Which of 14 crystals of space group I-4m2 that contain carbon has a density of 5.869 g/cm³, within 0.200 g/cm³? We calculate the density for one candidate at a time with PBEsol in GPAW 26.7.0. Each candidate's mean atomic mass is already known. It is listed below.

| candidate | mean atomic mass (u) |
|---|---|
| VMnC | 39 |
| Si2C | 23 |
| Ta2Ge2SnC | 106 |
| NbVC | 52 |
| ZrZnAgC2 | 58 |
| Ge4SnC | 70 |
| NbMnC | 53 |
| Ge2Sn3C | 86 |
| HfTaNb2C4 | 74 |
| TaMnC | 83 |
| GePb3C2 | 120 |
| Ti4AsC | 46 |
| Nb4CN2 | 59 |
| Ti2Mo2CN | 52 |

Among crystals of space group I-4m2 that contain carbon, a higher mean atomic mass mostly goes with a higher density. Earlier results show this, and the search uses it.

The first candidate is ZrZnAgC2. Its density comes out as 5.208 g/cm³. Too low. We pick a candidate with a higher mean atomic mass, Ge4SnC (70 u). The result is 5.686 g/cm³. The search is complete. This is the crystal it was looking for.